# Choosing the biaxial strain in the (0001) plane that gives AlAs (wurtzite) a wanted volume per atom

We look for the biaxial strain in the (0001) plane at which AlAs (wurtzite) has a volume per atom of 22.4 Å³. A deviation of up to 0.1 Å³ is accepted. The calculations use PBEsol in VASP. The available settings are limited to -3, -1.5, 0, +1.5 and +3 %.

The first run is at 0 %. It gives 22.9 Å³. At this point the value is too high. The relevant fact is that stretching a crystal usually gives it more volume. This points to -3 % as the next setting. The run gives 21.9 Å³.

A straight line through the two latest runs suggests about -1.5 %. The run is made at -1.5 %, the closest available setting. It gives 22.4 Å³. This value is close enough to 22.4 Å³. The search ends after three runs.